In this example we search 11 crystals of space group R3m for a mean nearest-neighbour distance of 1.99 Å, allowing 0.03 Å, and we calculate the mean nearest-neighbour distance of one candidate at a time with MACE-MPA-0 in MACE.

To steer the search we use the mean atomic mass, which is already known for every candidate, as shown in the table below.

| candidate | mean atomic mass (u) |
|---|---|
| HfWMoC2 | 96 |
| CrAgTe2 | 104 |
| BaSrHf6O12 | 74 |
| GdTlTeSe | 142 |
| RbKNb2O6 | 41 |
| GePb5C4 | 116 |
| TiCrC | 37 |
| MgZn4O5 | 37 |
| In5B2Sb7 | 103 |
| HfTi4V2N7 | 41 |
| CaHf2PbO6 | 70 |

Our choice is guided by earlier results for crystals of space group R3m, in which a higher mean atomic mass mostly went along with a larger mean nearest-neighbour distance. We start with HfWMoC2, whose mean nearest-neighbour distance comes out as 2.15 Å. Since the result is too high, BaSrHf6O12 comes next. Its mean atomic mass of 74 u is lower. The calculation gives 2.14 Å. As the last result is too high, we pick CaHf2PbO6, whose mean atomic mass of 70 u is lower, and find 2.11 Å. This is too high, so a crystal with a lower mean atomic mass is chosen next: RbKNb2O6, with a mean atomic mass of 41 u. It gives 2.09 Å. Since the result is too high, TiCrC comes next. Its mean atomic mass of 37 u is lower. The calculation gives 2.01 Å. Since this is within the tolerance of the target, this crystal is the one we were looking for.